The question is which of these 14 films with (0001) faces has a surface energy of 2.12 J/m², within 0.09 J/m². The surface energy is calculated with PET-OMAD-S in UPET 0.3.1, one candidate at a time.

The table lists the mean nearest-neighbour distance for each candidate, as obtained in earlier calculations.

```
candidate,crystal structure,film,mean nearest-neighbour distance (Å)
Ge3N4(0001),P6_3/m,7.7 Å,1.794
Al(0001),P6_3/mmc,11.8 Å,2.833
Li3Ag(0001),P6_3/mmc,11.6 Å,2.740
NbSi2(0001),P6_222,6.6 Å,2.546
Mn(0001),hcp,4.0 Å,2.309
GaInO3(0001),R-3,18.8 Å,1.988
Li3Al2(0001),R-3m,14.0 Å,2.673
Ru3W(0001),P6_3/mmc,8.6 Å,2.558
RbMo3Te3(0001),P6_3/m,11.4 Å,2.825
NaMo3Se3(0001),P6_3/m,4.5 Å,2.612
BaSn3(0001),P6_3/mmc,10.8 Å,3.169
Pb(0001),hcp,14.6 Å,3.411
Ga2InAu2(0001),P6_3/mmc,6.6 Å,2.591
CaMg2Sb2(0001),P-3m1,22.4 Å,2.890
```

Earlier results for films with (0001) faces show that those with a larger mean nearest-neighbour distance mostly have a lower surface energy. That guides the choice of the next candidate.

Starting with Li3Al2(0001), the calculated surface energy is 1.85 J/m².

The last result lies below the target. Going to a smaller mean nearest-neighbour distance, the choice is NbSi2(0001) with 2.546 Å, giving 2.13 J/m².

That is within the tolerance, so this crystal is the one being looked for.